The question here is which biaxial strain in the (010) plane brings the in-plane stress of TiSi (Cmmm) to 0.930 GPa, within 0.100 GPa. I ran MACE-MPA-0 in MACE to find it. The available runs cover -1, -0.5, +0.5 and +1 % and nothing in between.

The run at -1 % comes out at -2.161 GPa. At this point the value was too low, and it is known that more stretching needs more tensile stress. Following that, I tried -0.5 %, which gave -0.940 GPa. The linear estimate from the last two points is +0.27 %. I take +0.5 % as the nearest available setting. It gives 0.627 GPa. Since the last step fell short, I continue to +1 % and get 0.960 GPa. This lies close enough to the target of 0.930 GPa, and I stopped after four runs.